Finding a wanted volume per atom among crystals that contain potassium

Here we go through 13 crystals that contain potassium, calculating the volume per atom of one at a time with MACE-MPA-0 in MACE, until one reaches 17.450 Å³ within 0.900 Å³.

The known mean atomic mass of each candidate is given in the following table.

```
candidate	structure	mean atomic mass (u)
K2BrCl	P4/mmm	48.39
KYAg8	C2/m	99.10
KTi2BiO6	Amm2	43.98
K2NbBiO6	R3	47.61
K2CuSbBr6	Fm-3m	74.29
K2HfSb2S6	P-3	62.96
KScPb2O6	Amm2	59.44
RbK3Te4Se	Imm2	88.01
K2BrCl	R-3m	48.39
K2PdF4	I4/mmm	37.23
KInSO	Pmm2	50.49
K2NbSbO6	Fm-3m	38.89
K3Au3Sb2	R-3m	118.97
```

For crystals that contain potassium, earlier results suggest that the mean atomic mass and the volume per atom tend to rise together. That helps in choosing which candidate to try. First we calculate K2HfSb2S6 and obtain 27.994 Å³. Since the value is too high, we move to K2PdF4, which has a lower mean atomic mass (37.23 u). The result is 17.851 Å³. With 17.851 Å³, K2PdF4 meets the target of 17.450 Å³, after two runs.